MnCu3 (Cmmm): finding the strain along [010] under uniaxial stress that gives the wanted transverse strain

Which strain along [010] under uniaxial stress brings the transverse strain of MnCu3 (Cmmm) to -0.32 %, give or take 0.06 %? The calculations below, done with PBEsol in GPAW, settle it. Runs were only possible at -1.5, -0.75, +0.75 and +1.5 %, so the answer is limited to those points.

A first run at -0.75 % yields 0.31 %. Given that a crystal that is stretched in one direction usually shrinks across it and that the result is too high, +0.75 % is next. That run returned -0.30 %. Close enough: the result is within tolerance, and two runs were needed in total.